### Searching crystals of space group R3 that contain oxygen for the desired band gap

This section follows a search through 10 crystals of space group R3 that contain oxygen for a band gap of 3.8 eV, with a tolerance of 0.1 eV, where each candidate was calculated in turn with PBEsol0 in VASP 6.6.1. Each structure entered these calculations after a prior relaxation with PBE.

The candidates are listed below together with their mean atomic mass, known in advance.

| candidate | mean atomic mass (u) |
|---|---|
| Sc2AlGaO6 | 28.26 |
| AlFeBi2O6 | 59.68 |
| Mg2SiGeO6 | 24.53 |
| Mg2HfSiO6 | 35.12 |
| Li2TaNbO6 | 38.37 |
| AlFeBiAsO6 | 46.27 |
| LaSc2AlO6 | 35.18 |
| Sc2AlBiO6 | 42.19 |
| Mg2ZrSiO6 | 26.39 |
| LaAl2BiO6 | 49.78 |

For crystals of space group R3 that contain oxygen, previous results indicate that the band gap is mostly smaller when the mean atomic mass is higher, and the search made use of this.

Starting with LaSc2AlO6, the calculation yields 6.5 eV.

Being too high, the result leads to LaAl2BiO6, a candidate with a higher mean atomic mass of 49.78 u. Its calculation gives 5.1 eV.

To bring the value down, the search moves to a higher mean atomic mass and takes AlFeBi2O6 (59.68 u), which gives 3.8 eV.

This is the crystal that was sought, and the search ends here.